Target: a lattice parameter c of 10.402 Å for SbSeI (Pnma), within 0.010 Å, reached by adjusting the share of Se replaced by S. Each run is a PBE+D3(BJ) calculation in VASP 6.6.1. The available settings are limited to 0, 25, 50, 75 and 100 %.

At 100 %, the first result is 10.118 Å. An extreme setting was used first and produced a result below the target. Only one side of the range is left to search. 50 % gave 10.268 Å. A linear estimate from the last two runs puts the target near 5 %. The closest setting available is 0 %, which gives 10.406 Å. This is within the tolerance of the target, and the search ends.